The aim is to find, among 13 crystals that contain aluminium, one with a minimum direct gap of 4.68 eV, to within 0.10 eV. Candidates are calculated one after another with PBEsol, using Quantum ESPRESSO 7.5. Structural relaxation was done first, with PBE, and the calculations here were run on the resulting structures. The mean atomic mass of each candidate is already known and is listed below.

| candidate | structure | mean atomic mass (u) |
|---|---|---|
| ScAlO3 | R3c | 23.99 |
| Al3SbAsP | Imm2 | 51.43 |
| AlGaSbAs | R3m | 73.35 |
| Sr2AlSbO6 | Fm-3m | 42.00 |
| InAlN2 | I-42d | 42.45 |
| Sc2AlN3 | Immm | 26.49 |
| Sc3Al4GaN8 | R-3m | 26.54 |
| BaHfAl2O6 | P4/mmm | 46.58 |
| Al2GaInSb4 | P-4m2 | 90.69 |
| Al2CdS4 | I-4 | 42.09 |
| Al2GaSb2As | Pm | 73.69 |
| AlInO3 | R32 | 37.96 |
| Al3GaIn2N6 | Cm | 38.70 |

The choice is guided by a trend seen earlier for crystals that contain aluminium. Those with a higher mean atomic mass mostly show a smaller minimum direct gap. For Al3SbAsP, the first candidate, the result is 1.04 eV. Below the target. Next is Sc2AlN3, with a mean atomic mass of 26.49 u, which is lower. The calculation gives 1.58 eV. Too low, so a lower mean atomic mass is wanted next. ScAlO3, with 23.99 u, gives 4.74 eV. Since this lies within the tolerance, the search ends with this crystal.